## Crystals that contain gallium with a target effective electron mass: a computational search

We search 13 crystals that contain gallium for an effective electron mass of 0.301 mₑ, allowing a tolerance of 0.020 mₑ. Each candidate is treated individually with GPAW 26.7.0 at the PW91 level. Structural relaxation preceded the present calculations and was carried out with PBEsol. Previously calculated values of the minimum direct gap are available for all candidates and are reported in the table that follows.

| candidate | structure | minimum direct gap (eV) |
|---|---|---|
| GaInO3 | R3c | 1.9 |
| Al5GaN6 | P31m | 3.8 |
| ScAl2GaO6 | R3 | 4.7 |
| GaIn3P4 | P-43m | 0.8 |
| AlGaInAs3 | Imm2 | 0.5 |
| AlGa2As2P | I-4m2 | 1.4 |
| Ga2O3 | P3_121 | 1.8 |
| AlGa2N3 | Imm2 | 2.6 |
| ScGaO3 | R3c | 4.0 |
| AlGa2N3 | P6_3mc | 2.6 |
| Al2GaInSbAs3 | Amm2 | 0.5 |
| AlGaCu2O4 | P-3m1 | 2.2 |
| GaInCu2O4 | P-3m1 | 1.1 |

Among crystals that contain gallium, previous calculations indicate that a larger minimum direct gap generally accompanies a larger effective electron mass, and the selection is made accordingly. The initial candidate, ScAl2GaO6, returns an effective electron mass of 0.484 mₑ. The result being too high, the search proceeds to Al5GaN6, whose minimum direct gap of 3.8 eV is smaller. It returns 0.294 mₑ. Its result meets the target of 0.301 mₑ, so this is the crystal that was looked for.